## Identifying a crystal with a prescribed band gap among crystals that contain tin

This section searches 10 crystals that contain tin for one whose band gap equals 3.467 eV, allowing a deviation of 0.200 eV. Each candidate is calculated separately in GPAW 26.7.0 with GLLB-SC. Prior to these calculations, the crystal structures were relaxed with PBEsol. The following table lists the known mean atomic mass of each candidate.

```
candidate                  mean atomic mass (u)
Cd2Sn2SeS3 (Cm)                           79.67
HfSnO3 (cubic perovskite)                 69.04
Si3SnO8 (P2/m)                            27.58
SiSnSe2S2 (C2)                            61.48
Sr2SnO4 (I4/mmm)                          51.14
SiSnC2 (R3m)                              42.70
CaSnO3 (cubic perovskite)                 41.36
Ca2SnO4 (Pbam)                            37.55
SnPb3Te2Se2 (C2/m)                       144.18
GeSnO4 (P2_1/c)                           42.56
```

The choice of candidates draws on earlier results for crystals that contain tin, which indicate that a higher mean atomic mass mostly goes together with a smaller band gap. The first candidate is SnPb3Te2Se2, with a band gap of 0.621 eV. To raise the result, a candidate with a lower mean atomic mass is selected, namely Cd2Sn2SeS3 (79.67 u). It yields 0.496 eV. The value obtained for Cd2Sn2SeS3 moved in the wrong direction, indicating that the mean atomic mass is not all that governs the result. Since the result falls short of the target, the next candidate is chosen with a lower mean atomic mass. This is Si3SnO8, with a mean atomic mass of 27.58 u, and its calculation yields 5.509 eV. The straight line defined by the last two results reaches the target at a mean atomic mass of approximately 48.80 u. The next calculation is therefore made for Sr2SnO4, whose mean atomic mass of 51.14 u is closest, and gives 5.549 eV. The result for Sr2SnO4 moved away from the target, contrary to the rule of thumb, which shows that the mean atomic mass is not the only factor. To lower the result, a candidate with a higher mean atomic mass is selected, namely HfSnO3 (69.04 u). It yields 3.491 eV. The calculation for HfSnO3 gives 3.491 eV, which satisfies the target of 3.467 eV. The search thus ends after five runs.